The biaxial strain in the (001) plane at which the density of Ge2BiSb3Te8 (Pm) comes to 6.58 g/cm³, within 0.01 g/cm³, is sought. Calculations were performed with rev-vdW-DF2 in VASP 6.6.1. No settings other than -0.75, 0, +0.75 and +1.5 % were considered in the calculations.

The first run, at 0 %, gives 6.53 g/cm³.

The next run used -0.75 %, which gave 6.58 g/cm³. This setting was chosen on the side indicated by physics, since stretching a crystal usually lowers its density and the preceding value was too low.

This value lies within the tolerance, so the search was concluded after two runs.